### Which of the crystals of space group P-4m2 that contain silicon has the wanted formation energy

The task is to find, among 14 crystals of space group P-4m2 that contain silicon, one with a formation energy of -0.7685 eV/atom within 0.1000 eV/atom. Each candidate is calculated in turn with PBEsol in VASP 6.6.1. For each candidate, earlier calculations provide the volume per atom:

| candidate | volume per atom (Å³) |
|---|---|
| SiSn2Pb | 32.01 |
| NbSi3C4 | 11.27 |
| Zr2Hf2SiGe3O16 | 11.42 |
| SiGe2Pb | 25.83 |
| Gd2MnFeSi2 | 17.65 |
| SiSn2C | 21.09 |
| Si3Pb | 24.14 |
| HfWSi4Sn2O16 | 10.75 |
| La2FeRuSi2 | 20.00 |
| Si11Sn | 21.09 |
| La2MnFeSi2 | 19.44 |
| La4MnFe3Si4 | 19.27 |
| Lu2FeRuSi2 | 17.10 |
| V2CoNiSi2 | 13.02 |

Earlier results for crystals of space group P-4m2 that contain silicon show that those with a larger volume per atom mostly have a higher formation energy. This guides the choice of the next candidate.

The search begins with HfWSi4Sn2O16, which gives -2.4381 eV/atom. To bring the value up, Si11Sn is taken next, since its volume per atom is larger (21.09 Å³). The result is 0.0515 eV/atom. The straight line through the last two points meets the target at a volume per atom near 17.68 Å³. The candidate closest to this is Gd2MnFeSi2 (17.65 Å³): -0.6254 eV/atom. From the last two results, a linear estimate points to a volume per atom of about 16.92 Å³. Of the remaining crystals, Lu2FeRuSi2, at 17.10 Å³, is nearest. It gives -0.7716 eV/atom. That matches the target of -0.7685 eV/atom, and the search stops after four runs.